The density of Se (P3_221) is to be brought to 5.350 g/cm³, within 0.010 g/cm³, by choosing the biaxial strain in the (0001) plane. PBE+D3(BJ) calculations in GPAW 26.7.0 are used. Runs can be made at -1.6, -0.8, 0, +0.8 and +1.6 % only.

The search starts at 0 %. This gives 5.420 g/cm³. The result so far was too high. Since stretching a crystal usually lowers its density, the next run used +0.8 %. It gave 5.356 g/cm³. The result lies within the tolerance. No further runs were needed.